At which share of Ti replaced by Zr would the lattice parameter c of TiOs (CsCl type) come to 5.5445 Å, within 0.0200 Å? We answered this with PBEsol runs in VASP. Runs were possible only at 0, 33.3, 66.7 and 100 %.

The first run, at 0 %, gave 5.3037 Å. With the first run at one end of the range and its value too low, the remaining settings all lay on one side. We ran 66.7 % next and obtained 5.5409 Å. This met the target of 5.5445 Å within the tolerance after two runs in total.